The goal was to find, among 12 crystals that contain selenium, a crystal with a minimum direct gap of 2.32 eV, give or take 0.09 eV. Candidates were calculated one by one with G0W0@PBE in VASP 6.6.1. The atomic positions and cells came from an earlier relaxation with r2SCAN+D3(BJ).

The mean atomic mass was already known for every candidate, as the table below lists.

```
candidate  structure  mean atomic mass (u)
H2SeO3            P1                 21.50
ZrSnSe3S        P3m1                 79.82
ZrSnSeS3        P3m1                 64.18
Mo2SeS3       P2_1/m                 61.18
ZrSe2      CdI2 type                 83.06
InSe            C2/m                 96.90
In2SeS         P-3m1                 85.17
Al2TeSe       P6_3mc                 65.13
GaSe        P6_3/mmc                 74.35
Mo2TeSe2S       P3m1                 84.92
ZrSe2       P4_2/nmc                 83.06
SiSe2           Ibam                 62.01
```

Earlier results for crystals that contain selenium showed that those with a higher mean atomic mass mostly had a smaller minimum direct gap, and this guided the choice. First came ZrSe2 (CdI2 type), and its minimum direct gap turned out to be 1.88 eV. The value was too low, pointing to a lower mean atomic mass. The next candidate, ZrSnSe3S with 79.82 u, gave 1.65 eV. ZrSnSe3S went against the rule of thumb and moved the result away from the target. Other factors besides the mean atomic mass were at work, and the search continued. With the result too low, the next pick was GaSe, whose mean atomic mass was lower at 74.35 u. It gave 1.98 eV. A linear estimate from the last two results pointed to a mean atomic mass of roughly 68.71 u. The closest candidate left was Al2TeSe (65.13 u), which gave 2.27 eV. This crystal met the target, and the search ended there.